For MgGeN2 (R-3m), we want the biaxial strain in the (0001) plane that gives a density of 5.079 g/cm³ within 0.020 g/cm³. Calculations with PW91 in VASP settle this. Keep in mind that runs can be done only at -1.5, 0, +1.5 and +3 %.

The search begins with a run at 0 %, which gives 5.338 g/cm³. The current result is too high. We know that stretching a crystal usually lowers its density, so we move to +1.5 %, and the value there is 5.199 g/cm³. A straight line through the last two runs reaches the target at about +2.8 %. The nearest available setting is +3 %, which gives 5.066 g/cm³. The result lies within the tolerance, and the search is done after three runs.